Tuning the density of InGaZnO4 (R3m) by share of Ga replaced by Al

The density of InGaZnO4 (R3m) is to be brought to 5.513 g/cm³, within 0.030 g/cm³, by choosing the share of Ga replaced by Al. The calculations use MACE 0.3.16 with MACE-MPA-0. Calculations can be done at 0, 33.3, 66.7 and 100 % and at no other setting.

At 0 %, the first run gives 6.100 g/cm³. A value that is too high at the outermost setting leaves a single direction open. The search therefore continues with 33.3 % and obtains 5.919 g/cm³. Moving in the same direction, since the last step did not go far enough, the next run at 66.7 % yields 5.729 g/cm³. Since the last step fell short, the next run goes further, to 100 %, and gives 5.529 g/cm³. This agrees with 5.513 g/cm³ to within the tolerance, and the search is complete.